Setting the band gap of Zn2SeS (R3m) through the choice of strain along [0001] under uniaxial stress

Target: a band gap of 1.284 eV for Zn2SeS (R3m), give or take 0.009 eV. The setting to find is the strain along [0001] under uniaxial stress. Calculations are done with PBEsol in FLEUR. The available settings are -1.2, 0, +1.2 and +2.4 %. There are no runs at any other setting.

The first run is at 0 % and gives 1.419 eV.

That is too high, and one run does not tell us which way to go. So a second run at -1.2 %: it gives 1.472 eV.

On a straight line through the last two results, the target sits at about +3.1 %. At +2.4 %, the nearest setting, we get 1.283 eV.

Inside the tolerance. The search finishes after three runs.